## Adjustment of pressure to reach a target lattice parameter a in Cd3Te2Se (P-3m1)

The search concerns Cd3Te2Se (P-3m1) and asks which pressure brings its lattice parameter a to 4.0768 Å, within 0.0040 Å. The answer is obtained from PBEsol calculations in Quantum ESPRESSO 7.5. Calculations are available only at 0, 1.5, 3 and 4.5 GPa.

A first calculation at 0 GPa yields 4.1379 Å. Because pressure usually shortens the lattice parameters, a value that is too high points to 3 GPa as the next setting. This run gives 4.0759 Å. This satisfies the tolerance. The search therefore ends, having required two runs in total. By interpolation between the runs, the exact target of 4.0768 Å would correspond to about 2.96 GPa.